The target is an electron affinity of 3.24 eV ± 0.02 eV for Cs2Se3 (Cmc2_1). The thickness of a film with (100) faces is varied and each setting is evaluated with PBE in VASP 6.6.1. Calculations are available only at the following settings: 4.1, 8.1, 12.2 and 16.2 Å.

The first run, at 16.2 Å, gives 3.52 eV. An extreme setting was tried first. Its result was too high, which leaves only the settings on one side of it. Of these, 12.2 Å is run next and gives 3.50 eV.

Since the previous step was too small, the next setting is 8.1 Å, with 3.25 eV. With this result inside the tolerance, the search concludes after three runs.

The runs, in chronological order, are summarized in the following table.

```
thickness (Å)  electron affinity (eV)
16.2                             3.52
12.2                             3.50
8.1                              3.25
```